## Choosing among crystals that contain arsenic by their band gaps

Among 10 crystals that contain arsenic, we look for one with a band gap within 0.060 eV of 2.508 eV. Calculations with PBEsol0 in the unnamed code are run for one candidate at a time. All crystal structures had first been relaxed with PBE, and the calculations start from these.

Below, each candidate is listed with its mean atomic mass, which is known beforehand.

```
candidate,structure,mean atomic mass (u)
BAs,zinc blende,43
Al5Sb2As3,R3m,60
Al4GaAs4P,R3m,51
Al3Ga2Sb2As3,R3m,69
Rb5Ca2As3,I4/mmm,73
AlAs,zinc blende,51
GaAs,zinc blende,72
Cs5Ca2As3,I4/mmm,97
Cs3Rb2Ca2As3,Imm2,87
InAs,zinc blende,95
```

For crystals that contain arsenic, earlier results show that mean atomic mass and band gap mostly move in opposite directions: a higher mean atomic mass usually means a smaller band gap. The choice follows from this.

First, InAs is calculated. The result is 0.603 eV.

This is too low, so the next candidate should have a lower mean atomic mass: Al4GaAs4P, with 51 u. It gives 2.538 eV.

The search is therefore complete after two runs, and this crystal is the answer.